I looked for the pressure that brings the density of Si7PbC8 (P3m1) to 4.78 g/cm³, within 0.02 g/cm³, using MACE-MPA-0+D3(BJ) in MACE and trying one setting after another. I should add that I can only run the calculations at 0, 4, 8, 12 and 16 GPa and at nothing in between.

At 0 GPa, the first calculation came out at 4.60 g/cm³.

Since the value was too low and pressure raises the density, the sensible next step was 4 GPa. It gave 4.69 g/cm³.

A straight line through the last two runs reaches the target at about 8.0 GPa, and the nearest setting available is 8 GPa, which gave 4.77 g/cm³.

Since this lies within the tolerance, the search was complete after three runs.